**HfSiC2 (P-4m2) with the strain along [100] under uniaxial stress varied to match a required mean nearest-neighbour distance**

We wanted to find the strain along [100] under uniaxial stress at which the mean nearest-neighbour distance of HfSiC2 (P-4m2) came to 1.9804 Å, within 0.0010 Å, and answered this with PET-OMat-S+D3(BJ) calculations in UPET. Calculations were limited to the settings -3, -2, -1 and 0 %.

The search started with a run at -1 %, which gave 1.9824 Å. The result so far was too high. Since stretching a crystal usually moves its atoms apart, the next run used -2 %, which gave 1.9766 Å. The search stopped at the neighbouring settings -2 % and -1 %. Their results enclosed the target of 1.9804 Å, yet neither came within the tolerance. Of the two, -1 % came closer, giving 1.9824 Å. Interpolating in a straight line gave an estimate of about -1.3 %.